At which biaxial strain in the (0001) plane does the band gap of TiMnO3 (R3c) come to 1.161 eV, within 0.010 eV? This was determined from r2SCAN calculations in VASP. The crystal structures had been relaxed beforehand with PBEsol, a different method from the one used here. Calculations can be carried out at -2.25, -1.5, -0.75 and 0 % only.

At 0 %, a value of 1.299 eV is obtained. The first run was made at an extreme of the available settings, and its result was too high. Only settings on one side therefore remain, so −1.5 % was tried next. This gave 1.154 eV. This falls within the tolerance, so the search is complete after two runs. If the runs are interpolated, exactly 1.161 eV corresponds to about −1.428 %.